We wish to identify which of 12 crystals of space group R-3 comes within 0.1 km/s of a longitudinal speed of sound of 6.7 km/s. Each candidate is calculated separately in the chgnet package with CHGNet 0.3.0.

Before we begin, we collect the known values of mean atomic mass for all candidates in a table.

```
candidate  mean atomic mass (u)
Si                        28.09
Li2TaNbO6                 38.37
Li2NbSbO6                 32.45
TiNiO3                    30.91
Ga2O3                     37.49
Mn3SO6                    29.29
Al2O3                     20.39
Na2TaOsO6                 51.32
Na2VOsO6                  38.31
Sr3TeO6                   48.65
Lu2O3                     79.59
NaSbO3                    38.55
```

Within crystals of space group R-3, earlier results show that the longitudinal speed of sound is mostly lower when the mean atomic mass is higher. This observation guides the choice that follows.

A first calculation is made for Ga2O3. The result is 6.1 km/s. Because this is too low, the next run is for TiNiO3, a crystal with a lower mean atomic mass (30.91 u). It yields 6.7 km/s. This crystal therefore meets the target of 6.7 km/s, and the search is complete. It took two runs.